Target shear modulus among crystals of space group Cmmm

Goal: a shear modulus of 150 GPa, within 2 GPa, among 16 crystals of space group Cmmm. One candidate per run, calculated with rigid-ion Morse in LAMMPS.

The mean nearest-neighbour distance of every candidate is known from earlier calculations and is listed below.

```
candidate,mean nearest-neighbour distance (Å)
GeSn3O8,1.9624
GeSnO4,1.9142
BaSr2Zr2SnO9,2.2339
Zr2Sn3O10,2.0558
TiSiO4,1.8408
Ba2CaTi3O9,2.1277
SiGe2SnO8,1.8835
TiGeO4,1.9065
Ba3Zr2SnO9,2.2488
ZrSiO4,1.8456
Sr3ZrTi2O9,2.1223
Si3GeO8,1.8272
Zr3GeO8,1.9869
Ba3Ti2SnO9,2.1626
BaSr2Zr3O9,2.2511
SnSiO4,1.8422
```

Earlier results for crystals of space group Cmmm indicate that those with a larger mean nearest-neighbour distance mostly have a lower shear modulus, and the search uses this. SnSiO4 comes first and gives 118 GPa. The result lies below the target, so the search moves to a smaller mean nearest-neighbour distance. Si3GeO8, at 1.8272 Å, gives 149 GPa. This is the crystal being looked for. The search ends after two runs.